**Screening crystals of two elements by band gap**

To find which of 14 crystals of two elements reaches a band gap of 1.690 eV (within 0.100 eV), I calculated candidates one after the other using r2SCAN+D3(BJ)-ATM in the unnamed code.

The table below collects the mean nearest-neighbour distance of the candidates from earlier calculations.

| candidate | mean nearest-neighbour distance (Å) |
|---|---|
| TiO2 (rutile) | 1.95 |
| TiO2 (I4_1/amd) | 1.93 |
| SiS2 (P3_221) | 2.14 |
| BeTe (zinc blende) | 2.44 |
| AlP (zinc blende) | 2.36 |
| CdS (wurtzite) | 2.53 |
| MoP (WC type) | 2.45 |
| GeC (P6_3mc) | 1.97 |
| ThCd2 (P6/mmm) | 3.07 |
| ZnTe (zinc blende) | 2.63 |
| CeO2 (fluorite) | 2.35 |
| SnO2 (fluorite) | 2.19 |
| InAu (NiAs type) | 2.82 |
| AlN (rock salt) | 2.01 |

The guide here was a trend from earlier results for crystals of two elements, in which a larger mean nearest-neighbour distance mostly comes with a smaller band gap.

First up was SiS2, with a result of 2.789 eV.

To bring the value down, I chose AlP, with a larger mean nearest-neighbour distance of 2.36 Å, and it gave 1.909 eV.

Drawing a straight line through the last two points suggests a mean nearest-neighbour distance of roughly 2.41 Å. The closest remaining candidate is BeTe, at 2.44 Å, which gave 2.340 eV.

With BeTe, the value went the wrong way despite the rule of thumb. The mean nearest-neighbour distance evidently isn't the whole story. To bring the value down, I chose CdS, with a larger mean nearest-neighbour distance of 2.53 Å, and it gave 1.662 eV.

This one fits, and the search ended after four runs.